The search determines the pressure at which the lattice parameter b of Cu3Rh (Cmme) reaches 4.337 Å to within 0.003 Å, using PBEsol calculations in GPAW 26.7.0. The runs are restricted to 0, 2, 4 and 6 GPa.

A first calculation at 0 GPa yields 4.354 Å.

The value so far is too high. Since pressure usually shortens the lattice parameters, the next run uses 2 GPa, which gives 4.335 Å.

This meets the target within the tolerance and concludes the search.